### Screening crystals of three elements for a target mean nearest-neighbour distance

Using VASP 6.6.1 with PBE, the mean nearest-neighbour distance is calculated for one of 13 crystals of three elements after another, until one comes within 0.03 Å of 2.55 Å. The mean atomic mass of each candidate is already known and listed below.

```
candidate         mean atomic mass (u)
Mg6Se5S (P3m1)                   47.73
In4As3N (R3m)                    87.26
Ag2IF (R-3m)                     90.41
VBrN (Cmmm)                      48.28
Ta2AlGa (Cmmm)                  114.65
Cs2GeCl6 (Fm-3m)                 61.24
GeSeS (Imma)                     61.22
KCoO2 (I-42d)                    32.51
ZrNbO4 (P-4m2)                   41.35
Zn2CrTe3 (Imm2)                  94.26
Si2GeSn3 (P3m1)                  80.82
CuAu5Sn2 (Pmm2)                 160.73
Ti3AuC (Pm-3m)                   70.52
```

The choice here is guided by earlier results for crystals of three elements, where a higher mean atomic mass has mostly come with a larger mean nearest-neighbour distance.

The first candidate is VBrN, and its mean nearest-neighbour distance comes out as 2.12 Å. Since the result is below the target, a crystal with a higher mean atomic mass comes next. Zn2CrTe3, at 94.26 u, gives 2.68 Å. From a straight line through the last two points, the target corresponds to a mean atomic mass of roughly 83.59 u. Among the remaining crystals, Si2GeSn3 with 80.82 u comes closest. It gives 2.57 Å. That matches 2.55 Å within the tolerance, so this crystal is the one sought, found after three runs.